At which biaxial strain in the (001) plane does the volume per atom of FeCoNi2 (Pmma) reach 10.619 Å³, within 0.020 Å³? This section answers the question with PBEsol calculations in VASP. Calculations are available only at -1.6, -0.8, 0, +0.8 and +1.6 %.

The initial run is made at 0 % and gives 10.550 Å³.
So far the value is too low. It is known that stretching a crystal usually gives it more volume. The next run accordingly used +1.6 % and obtained 10.782 Å³.
A straight line through the previous two results crosses the target at about +0.48 %. Taking the nearest available setting, +0.8 %, yields 10.664 Å³.
Between 0 % and +0.8 % no further setting is available, and neither of their results lies within the tolerance of the target value. The target, 10.619 Å³, would be reached at about +0.48 % on a straight line between them. The closest result is that of +0.8 %, 10.664 Å³.